**Screening crystals that contain caesium for a target maximum zone-centre phonon frequency without LO shift**

One candidate at a time, PBEsol calculations in the unnamed plane-wave code give the maximum zone-centre phonon frequency without LO shift of 12 crystals that contain caesium, until one reaches 229.7 cm⁻¹ within 30.0 cm⁻¹. The table below collects the mean nearest-neighbour distance of all candidates, as obtained in earlier calculations.

```
candidate          structure  mean nearest-neighbour distance (Å)
Cs4Au6S5                P31m                               2.6205
CsRbOs4O12             I-4m2                               2.0279
Cs2PtCl6               Fm-3m                               2.6112
Cs2PtBr3F3              Fmm2                               2.4593
CsBaI3      cubic perovskite                               3.5833
CsPbI3      cubic perovskite                               3.3895
CsNa3S2                 C2/m                               2.8451
Cs4Br3Cl               Im-3m                               3.6404
Cs2NF                   Imm2                               2.8464
Cs2GeF6                Fm-3m                               2.1244
CsCuH2O2                  C2                               1.4312
Cs2YInBr6              Fm-3m                               3.0661
```

Among crystals that contain caesium, a larger mean nearest-neighbour distance mostly goes with a lower maximum zone-centre phonon frequency without LO shift, according to earlier results. This guides the choice of candidates.

1. The first run, for Cs4Br3Cl, yields a maximum zone-centre phonon frequency without LO shift of 86.7 cm⁻¹.
2. The result is too low, so the next candidate has a smaller mean nearest-neighbour distance: CsPbI3, with 3.3895 Å. It gives 77.2 cm⁻¹.
3. For CsPbI3, the result moved the wrong way. The mean nearest-neighbour distance is therefore not the only factor, and the search continues. Since the value is below the target, a crystal with a smaller mean nearest-neighbour distance is chosen next. This is Cs2YInBr6, at 3.0661 Å, and it gives 186.7 cm⁻¹.
4. A straight line through the last two results puts the target at a mean nearest-neighbour distance of about 2.9391 Å. Of the remaining candidates, Cs2NF comes nearest, at 2.8464 Å, and gives 244.4 cm⁻¹.

That is within the tolerance, which ends the search with this crystal.